For SiC (zinc blende), we search for the biaxial strain in the (001) plane that brings the mean nearest-neighbour distance to 1.884 Å, allowing a deviation of 0.001 Å. All runs use PET-MAD-S 1.6 in UPET. Only the following settings are available for runs: -1, -0.5, 0, +0.5 and +1 %.

A first calculation at 0 % yields 1.887 Å. Our current result is too high. We know that stretching a crystal usually moves its atoms apart, and this tells us to move to -0.5 %. There the value is 1.883 Å. This result is close enough to the target of 1.884 Å, and we stop here after two runs.